Which share of Ge replaced by Si brings the lattice parameter c of ZrGe2 (Cmcm) to 7.7449 Å, within 0.0090 Å? Calculations with MACE-MPA-0 in MACE can answer this. Runs are possible at 0, 25, 62.5, 75 and 100 % and at no other settings.

At 0 %, the calculation gives 7.7779 Å.

Since the starting point was an extreme setting and the result was too high, the search can only move in one direction. The next candidate is 25 %, and it yields 7.7422 Å.

This agrees with 7.7449 Å within the tolerance, so no further runs are needed.

If one interpolates between the runs, a value of exactly 7.7449 Å corresponds to about 23.1 %.